## Finding a target maximum zone-centre phonon frequency without LO shift among crystals that contain indium

Out of 11 crystals that contain indium, we want one whose maximum zone-centre phonon frequency without LO shift comes to 345.0 cm⁻¹, with a tolerance of 20.0 cm⁻¹. The maximum zone-centre phonon frequency without LO shift is computed with PET-MAD-S 1.6 in UPET, one candidate after another.

Here are the mean nearest-neighbour distances of the candidates, all from earlier calculations.

```
candidate,structure,mean nearest-neighbour distance (Å)
InTlBi2,P4/mmm,3.274
In2BAsP2,Cm,2.208
ScGaIn2N4,P3m1,2.063
In4SbP2N,Cm,2.405
MgIn2As2,R-3m,2.724
AgInTe2,R3m,2.771
In3Au3P2N2,P4mm,2.339
Al2In2SbAs5,R3m,2.566
Al4In4Sb3AsP4,R3m,2.474
In3Cd2Ag3,P-6m2,2.965
In5As3P2,Imm2,2.589
```

The choice is guided by what earlier results show for crystals that contain indium: where the mean nearest-neighbour distance is larger, the maximum zone-centre phonon frequency without LO shift is mostly lower.

First we calculate InTlBi2 and get 81.0 cm⁻¹. We are below the target. The next crystal, AgInTe2, has a smaller mean nearest-neighbour distance (2.771 Å) and gives 185.1 cm⁻¹. Since the result is too low, the next candidate should have a smaller mean nearest-neighbour distance. We take Al4In4Sb3AsP4 (2.474 Å) and get 414.4 cm⁻¹. Fitting a straight line to the last two results gives a mean nearest-neighbour distance of about 2.564 Å. The best match left is Al2In2SbAs5 (2.566 Å), which comes out at 351.6 cm⁻¹. This is the one we were looking for, found after four runs.